The question here is the biaxial strain in its plane at which ZrVSe4 (single layer) attains a mean nearest-neighbour distance of 2.575 Å, within 0.001 Å, and it is answered by calculations with MACE-MPA-0 in MACE 0.3.16. Runs could be performed at 0, +1.2, +2.4 and +3.6 % and at no other settings.

A first calculation at +2.4 % gives 2.591 Å. Here the value was too high, and stretching a crystal usually moves its atoms apart. The next setting chosen on that basis was +1.2 %, giving 2.583 Å.

Drawing a straight line through the last two results puts the target near 0.0 %, so the next run is at 0 %, the closest setting available. It gives 2.575 Å. That result is within the tolerance, and no further runs were needed.